Finding the biaxial strain in the (100) plane that gives PtS (P4_2/mmc) a target mean nearest-neighbour distance

This page tracks a search for the biaxial strain in the (100) plane that brings the mean nearest-neighbour distance of PtS (P4_2/mmc) to 2.29 Å within 0.01 Å, with each run done in CP2K at the rev-vdW-DF2 level. Because runs can only be done at -3, -1.5, 0, +1.5 and +3 %, the question has to be settled at one of these settings.

At 0 %, the first calculation yields 2.33 Å. Our current value is too high. Physics points the way here: stretching a crystal usually moves its atoms apart. Following that, we moved to -1.5 % and obtained 2.31 Å. A straight line through the last two runs reaches the target at about -3.0 %. The nearest available setting is -3 %, and it gives 2.29 Å. With that, the result sits within the tolerance of the target, and the search closes after three runs.

For reference, all of these runs are collected here in the order in which they were made.

| strain (%) | mean nearest-neighbour distance (Å) |
|---|---|
| 0 | 2.33 |
| -1.5 | 2.31 |
| -3 | 2.29 |